# GaInTe2 (I4/mcm) and the biaxial strain in the (110) plane needed for a target maximum zone-centre phonon frequency without LO shift

To find where the maximum zone-centre phonon frequency without LO shift of GaInTe2 (I4/mcm) comes to 222.5 cm⁻¹, within 0.4 cm⁻¹, we vary the biaxial strain in the (110) plane and calculate each setting with r2SCAN in the unnamed code. Only the settings -2, -1, 0, +1 and +2 % are available for calculation.

Starting at +2 %, we get 221.1 cm⁻¹. The search starts at an extreme setting, and the value there is too low. That leaves only one direction to go. Setting 0 % comes next and yields 225.5 cm⁻¹. A linear estimate places the target around +1.4 %. We take the nearest setting, +1 %, and obtain 223.3 cm⁻¹. The target of 222.5 cm⁻¹ lies between the results for +1 % and +2 %, two neighbouring settings, yet neither result falls within the tolerance. The closer one is +1 %, with 223.3 cm⁻¹. A straight line between the two results reaches the target at about +1.4 %.